Among 10 crystals of space group R-3m, we seek one with a minimum direct gap of 0.982 eV (within 0.200 eV). Candidates are calculated singly, with LAK in VASP 6.6.1, until one meets this. Before these calculations, the structures were relaxed with PBEsol. The table below gives the mean atomic mass of each candidate, which is known in advance.

```
candidate       mean atomic mass (u)
Mg5TeS4                        37.74
BaP2C                          52.82
GaP                            50.35
Y2AlGa2N5                      41.43
KNaI2O8                        36.99
KScO2                          29.01
SrCa2Zr2Nb2O12                 38.32
KLaO2                          52.50
KYO2                           40.00
GaSb                           95.74
```

The choice is guided by earlier results for crystals of space group R-3m, in which those with a higher mean atomic mass mostly have a smaller minimum direct gap.

Starting with Y2AlGa2N5, we obtain a minimum direct gap of 2.209 eV.

The result is above the target. We therefore move to a higher mean atomic mass and take BaP2C (52.82 u), which gives 0.982 eV.

This is the crystal that was sought, so the search stops after two runs.